The task was to find which of 12 crystals of two elements had a density of 20.2 g/cm³, within 0.4 g/cm³. The density was calculated with PET-OMat-S in UPET 0.3.1 for one candidate at a time. The following table lists the candidates with their mean atomic mass, which did not need to be calculated.

```
candidate           mean atomic mass (u)
Ir2W (cubic Laves)                   189
HfN (wurtzite)                        96
MoN (P6_3/mmc)                        55
Ag2Pb3 (P-3m1)                       167
V2O3 (Ia-3)                           30
Ta3Al5 (P4/mmm)                       85
AgAu3 (C2/m)                         175
W2Si (I4/mcm)                        132
PdRu4 (P-3m1)                        102
LaSb (rock salt)                     130
MnGa (CsCl type)                      62
Co2Pd (P-3m1)                         75
```

For crystals of two elements, earlier results had shown that a higher mean atomic mass mostly went with a higher density. The next candidate was chosen with this in mind.

The first calculation was for MoN, and the result was 9.0 g/cm³. The value was too low. The next candidate therefore had a higher mean atomic mass: Ir2W, with 189 u, which gave 20.0 g/cm³. The result was within the tolerance, so this crystal was the one looked for.